The question is at which biaxial strain in the (001) plane the minimum direct gap of In2Si2O7 (C2/m) reaches 2.889 eV, within 0.010 eV. Calculations with PBE in GPAW answer it. Before these calculations, the structures were relaxed with another method. That method was PBEsol. The only settings that can be computed are -1, 0, +1 and +2 %.

At 0 %, the first run gives 2.966 eV.

This value is too high. One run does not show which way to go. A second run is therefore made at -1 %. It gives 3.043 eV.

By a linear estimate, the target lies at about +1.0 %. We take the nearest available setting, +1 %. The result is 2.883 eV.

This value is close enough to 2.889 eV. The search ends after three runs.